For ZrHfW2P4 (Pmm2) I look for the biaxial strain in the (010) plane that brings the mean nearest-neighbour distance to 2.496 Å within 0.001 Å. The runs are PBE calculations done in CP2K 2026.2. I can only run calculations at the following settings: -2.25, -1.5, -0.75 and 0 %.

The run at 0 % comes first and gives 2.511 Å. Because stretching a crystal usually moves its atoms apart, a value that is too high tells me which side to search. I choose -0.75 % and obtain 2.503 Å. On a straight line through the last two runs the target lies at about -1.41 %, so I go to -1.5 %, the nearest setting on offer. It gives 2.496 Å. The result falls inside the tolerance, and I stop the search at this point.

For reference, here are all the runs described so far, in the order they were made.

\begin{tabular}{lr}
\hline
strain (\%) & mean nearest-neighbour distance (Å) \\
\hline
0 & 2.511 \\
-0.75 & 2.503 \\
-1.5 & 2.496 \\
\hline
\end{tabular}